Finding a crystal with a given maximum zone-centre phonon frequency without LO shift among crystals of space group R3m

Which of 14 crystals of space group R3m has a maximum zone-centre phonon frequency without LO shift of 334.69 cm⁻¹, within 8.00 cm⁻¹? To find out, we calculate the maximum zone-centre phonon frequency without LO shift with Stillinger-Weber in LAMMPS for one candidate after another.

The following table lists the known mean atomic mass of each candidate.

| candidate | mean atomic mass (u) |
|---|---|
| Hg5SeS4 | 121 |
| Zn2Cd5Se6S | 86 |
| Hg2TeS | 140 |
| Cd5Se4S | 91 |
| Hg5TeSe2S2 | 135 |
| Zn3Cd5Se7S | 84 |
| ZnHg4Te4Se | 146 |
| Zn3CdSe3S | 72 |
| Zn4CdTe4Se | 96 |
| Hg2TeSe | 152 |
| Cd5Hg2S7 | 85 |
| CdHgS2 | 94 |
| Zn3CdHgS5 | 67 |
| CdHg4Te5 | 155 |

Among crystals of space group R3m, a higher mean atomic mass has mostly gone with a lower maximum zone-centre phonon frequency without LO shift in earlier results. We use this to pick the next candidate.

For the first candidate, CdHgS2, the maximum zone-centre phonon frequency without LO shift comes out as 370.46 cm⁻¹. The result lies above the target, so the search moves to a higher mean atomic mass. Hg5SeS4, at 121 u, gives 345.90 cm⁻¹. The last two results, joined by a straight line, suggest a mean atomic mass of about 133 u. Among those left, Hg5TeSe2S2 (135 u) is closest. The result is 335.86 cm⁻¹. The search therefore ends with this crystal.